The aim was to find the strain along [111] under uniaxial stress at which the volume per atom of In2CdSe4 (spinel) reached 28.021 Å³, within 0.020 Å³. This was answered with PBE calculations in VASP 6.6.1. Runs were possible only at the following settings: 0, +0.8, +1.6 and +2.4 %.

A first run at 0 % gave 27.696 Å³.

The result up to this point was too low, and stretching a crystal usually gives it more volume. The search therefore went on with +0.8 %, which gave 27.808 Å³.

A linear estimate from the last two runs put the target at about +2.32 %. The run was made at +2.4 %, the nearest available, and gave 28.020 Å³.

The result fell within the tolerance, and no further runs were needed.